For ZrHfN2 (P4/mmm), the task is to find the biaxial strain in the (001) plane at which the density equals 11.22 g/cm³ to within 0.03 g/cm³. The runs below are PBEsol calculations done in VASP 6.6.1. You may choose only among -3, -2, -1 and 0 %, since no other settings can be run.

We start at 0 %. This gives 10.69 g/cm³. To correct a value that is too low, we use the fact that stretching a crystal usually lowers its density. This leads to −1 %, and the run gives 10.86 g/cm³. Following a straight line through the last two points, the target should lie near −3.1 %. So the next run is at −3 %, the closest setting, and gives 11.21 g/cm³. This is within the tolerance, so the search ends after three runs.